## Longitudinal speed of sound of SrO (rock salt) and the share of O replaced by Te required for a given value

This entry determines, by calculations with PBEsol in VASP 6.6.1, the share of O replaced by Te that brings the longitudinal speed of sound of SrO (rock salt) to 4.3 km/s within 0.1 km/s. Calculations are available at the following settings only: 0, 25, 50, 75 and 100 %.

The search begins at 100 %, which gives 3.6 km/s. The search began at the end of the range. That first value was too low. So the remaining settings all lie on one side. Next comes 75 %, which gives 3.9 km/s.

Drawing a straight line through the two latest results gives roughly 42 %. The run is made at 50 %, the nearest available, and returns 4.3 km/s. This falls within the tolerance of the target, so the search ends.

All runs are summarised in the table below, in chronological order.

```
share replaced (%)  longitudinal speed of sound (km/s)
100                                                3.6
75                                                 3.9
50                                                 4.3
```